### SiC (zinc blende): determination of the strain along [110] under uniaxial stress that yields a target uniaxial stress

This section describes a search for the strain along [110] under uniaxial stress that brings the uniaxial stress of SiC (zinc blende) to -12.22 GPa, with a tolerance of 1.00 GPa. All runs use MS2 in VASP. Calculations can be performed only at -2.4, -1.2, +1.2 and +2.4 %.

The initial setting is +1.2 %, for which the calculation gives 5.63 GPa.

So far the result is too high. It is known that more stretching needs more tensile stress. The search is therefore moved to -1.2 %, and -6.02 GPa is obtained.

A linear estimate places the target at about -2.5 %. Since -2.4 % is the nearest setting available, the next run is made there, with a result of -12.42 GPa.

This result is accepted as within the tolerance, and the search is concluded.